Here is the search for a transverse speed of sound of 2.36 km/s, within 0.07 km/s, among 14 crystals with the Heusler structure. The transverse speed of sound was calculated for one candidate at a time, with PBE in VASP 6.6.1. From earlier calculations, the mean nearest-neighbour distance of each candidate is as follows:

```
candidate	mean nearest-neighbour distance (Å)
Li2LaIn	3.09
NbWMo2	2.77
BaSrCd2	3.61
InFeCo2	2.59
TiNbRu2	2.71
NbAlRu2	2.68
Li2LaGa	2.98
TiMnCo2	2.53
Li2LaAl	3.02
Sc2CuAg	2.91
TiAlRu2	2.64
Li2LaPb	3.09
Al2CoRu	2.54
TiNbMo2	2.77
```

Past results for crystals with the Heusler structure show the mean nearest-neighbour distance and transverse speed of sound moving in opposite directions for the most part, with a larger mean nearest-neighbour distance generally meaning a lower transverse speed of sound. That shaped the order of the search. The search began with InFeCo2, giving 2.67 km/s. That is too high, so the next candidate had a larger mean nearest-neighbour distance: TiNbRu2, at 2.71 Å. It gave 2.70 km/s. The value for TiNbRu2 moved away from the target rather than towards it, a sign that the mean nearest-neighbour distance alone doesn't decide things. Being above the target, this pointed towards a larger mean nearest-neighbour distance, so I took Sc2CuAg next, with a mean nearest-neighbour distance of 2.91 Å, and got 2.41 km/s. So this is the crystal in question, and the search ended after three runs.